# Adjusting share of Cl replaced by Br to reach a target lattice parameter a in RbCl (rock salt)

The aim is to find the share of Cl replaced by Br at which the lattice parameter a of RbCl (rock salt) reaches 6.5469 Å, within 0.0200 Å, using PBEsol calculations in Quantum ESPRESSO. The available settings are 0, 25, 50, 75 and 100 %, and runs at settings in between are not possible.

At 50 %, the first result is 6.7036 Å.

That is too high, and one run does not show which way to go, so a second run follows at 0 %. It gives 6.5420 Å. With this result inside the tolerance, no further runs are needed.